Our question is at what thickness of a film with (110) faces the minimum direct gap of InP (zinc blende) reaches 1.44 eV, allowing a tolerance of 0.05 eV. To answer it, we run calculations with r2SCAN in the unnamed plane-wave code. Only 4.2, 10.4, 16.6 and 22.8 Å are available as settings for the runs, and any answer must be chosen from among them.

We begin with a first run at 4.2 Å, which gives 2.21 eV.

Since the first run sat at the edge of the available settings and its value was too high, all remaining candidates lie on one side. Of these, 10.4 Å comes next, and it gives 1.46 eV.

That is close enough to 1.44 eV, so the answer is 10.4 Å, where the value is 1.46 eV. Altogether we needed two runs.